### AgCl (rock salt): finding the right strain along [110] under uniaxial stress for a target uniaxial stress

So for AgCl (rock salt), we're looking for the strain along [110] under uniaxial stress where the uniaxial stress comes out at -0.14 GPa, within 0.03 GPa. The runs are PBEsol+D3, done in GPAW. Runs are possible at -1.5, -0.75, +0.75 and +1.5 %. That's the full list.

Let's begin at -1.5 %. We get -0.33 GPa.

The last value was too low. We know more stretching needs more tensile stress. That tells us the side to search. -0.75 % is next, and it gives -0.16 GPa.

That is inside the tolerance. We end the search after two runs.